From 11 crystals that contain lanthanum, a crystal with an effective electron mass of 0.384 mₑ, within 0.060 mₑ, was sought. Each candidate was calculated individually with LDA in FLEUR MaX-R8.1. All crystal structures had been relaxed with PBEsol before these calculations.

Values of the band gap from earlier calculations are given for all candidates in the table that follows.

```
candidate	band gap (eV)
NaLaMg4Bi4 (P2/m)	0.5
LaYAl2O6 (R32)	4.5
LaYBr6 (P-6)	3.0
NaLaMg4P4 (P2/m)	0.9
La2ScInO6 (P2_1/c)	4.1
NaLaMg4Sb4 (P2/m)	0.5
SrLaInO4 (I4mm)	2.8
NaLaMg4As4 (P2/m)	0.9
NaLaSO (P4/nmm)	3.1
LaYBr3Cl3 (P-6)	3.3
La2ZrZnO6 (R-3)	3.7
```

For crystals that contain lanthanum, previous results indicated that a larger band gap was mostly accompanied by a larger effective electron mass. This trend was used to choose the next candidate.

Starting with LaYBr6, we obtained 1.741 mₑ. The value was above the target. A crystal with a smaller band gap, NaLaMg4Bi4 at 0.5 eV, was calculated next and yielded 0.157 mₑ. Since the value fell short of the target, the next candidate had a larger band gap. This was NaLaMg4P4 (0.9 eV), which gave 0.419 mₑ. With this result, the crystal that was looked for had been found.